### Finding the pressure that gives Ti2NbVO8 (Cmm2) a target lattice parameter b

At which pressure does the lattice parameter b of Ti2NbVO8 (Cmm2) reach 6.44 Å, within 0.01 Å? We answer this with PBEsol calculations in Quantum ESPRESSO 7.5. Our choice is restricted to 0, 3, 6 and 12 GPa, because these are the only settings at which a run can be done.

We start at 0 GPa and obtain 6.56 Å. At this point the value is too high. Recall that pressure usually shortens the lattice parameters. Following this, we move to 3 GPa, which gives 6.53 Å. From the last two runs, a straight line suggests 12.0 GPa. We take the nearest available setting, 12 GPa, and obtain 6.44 Å. That is within the tolerance, and the search ends here.